**Candidates among crystals that contain lutetium for a required Young's modulus**

A Young's modulus of 299.44 GPa, within 8.00 GPa, was sought among 10 crystals that contain lutetium by calculating one candidate at a time with MACE-MPA-0 in MACE 0.3.16. The candidates are listed below together with their volume per atom, as determined in earlier calculations.

```
candidate          volume per atom (Å³)
LuBi2 (Cmce)                       29.7
LuTiSO2 (P4/mmm)                   14.3
LuY3Si6N8O6 (Cm)                   11.9
Lu4Y2O9 (R3)                       13.1
LuScO3 (R3)                        12.7
La2LuScO6 (Pm)                     16.6
LuNbC2 (R-3m)                      12.8
LuScGe2O7 (C2)                     13.2
Lu4HfSe4O4 (C2/m)                  18.8
LaLu2YB16 (Pm)                     10.2
```

Among crystals that contain lutetium, a larger volume per atom has been found in earlier results to go mostly with a lower Young's modulus, and the choice of candidates was guided accordingly.

For LuTiSO2, the first candidate, the calculation gave 115.60 GPa. A crystal with a smaller volume per atom was needed after this low value, and LaLu2YB16, at 10.2 Å³, was calculated, giving 302.91 GPa. At 302.91 GPa, the result for LaLu2YB16 meets the target, and the search was concluded after two runs.